Using the unnamed code with HSE06, we look for the biaxial strain in the (001) plane at which the mean nearest-neighbour distance of CdSiP2 (I-42d) comes to 2.3397 Å, to within 0.0009 Å. At settings other than -1.5, -0.75, 0, +0.75 and +1.5 %, no runs can be done.

First run: −1.5 %, giving 2.3238 Å.

So far the result is too low. Because stretching a crystal usually moves its atoms apart, the search turns to 0 %. The run there gives 2.3333 Å.

Drawing a straight line through the last two points puts the target near +1.01 %, so +0.75 % comes next and gives 2.3380 Å.

Not yet far enough. At +1.5 %, further along, the value is 2.3427 Å.

Outcome: no setting qualifies. The target, 2.3397 Å, sits between the results for the adjacent settings +0.75 % and +1.5 %, and both miss the tolerance. Best is +0.75 %, at 2.3380 Å. A linear estimate places the target near +1.02 %.